Here we search for the pressure that gives TiCoSb (half-Heusler) a minimum direct gap of 1.822 eV, within 0.006 eV. Each run is a calculation with PBEsol in GPAW. For this question, the runs are limited to 0, 2, 4 and 8 GPa. Other settings cannot be computed here.

For a start, we try 8 GPa, which gives 1.934 eV. Here is what we know so far: the first run used the end of the range, and its value is too high. The remaining settings all lie on one side of it. Trying 4 GPa next, we get 1.880 eV. A linear estimate based on the last two runs points to about −0.3 GPa. At 0 GPa, the nearest available setting, the result is 1.823 eV. We have hit the target of 1.822 eV closely enough, so no more runs are needed. In total the search took three runs.